The question is which share of Nb replaced by Zn brings the lattice parameter c of NbN (WC type) to 2.857 Å, within 0.003 Å. It is answered with PBEsol in Quantum ESPRESSO. Values are available at 0, 5.56, 12.5 and 25 %. Other settings have no entries.

Run 1 is at 5.56 %. The result is 2.841 Å.

The result is below the target. A second run at 0 % shows the direction. It gives 2.855 Å.

This matches the target of 2.857 Å within the tolerance. The search stops after two runs.